At which biaxial strain in the (001) plane does the density of Pt8Si3Ge (P2/m) come to 15.23 g/cm³, within 0.01 g/cm³? I answered this with PBEsol calculations in the unnamed code. The available settings are -0.5, 0, +0.5 and +1 %. No runs are possible between or beyond these values.

I began with a run at 0 % and got 15.26 g/cm³.

At this point the result was too high. It is known that stretching a crystal usually lowers its density, and that told me which side to search on. The next setting was +1 %, with a result of 15.11 g/cm³.

The target is enclosed by the results at 0 % and +1 %, so the next run was at +0.5 %. That gave 15.19 g/cm³.

No setting met the tolerance. The target of 15.23 g/cm³ lies between the results for 0 % and +0.5 %, which are neighbouring settings, but neither result is close enough. The closer of the two is 0 %, at 15.26 g/cm³. A straight line between the two results reaches the target at about +0.21 %.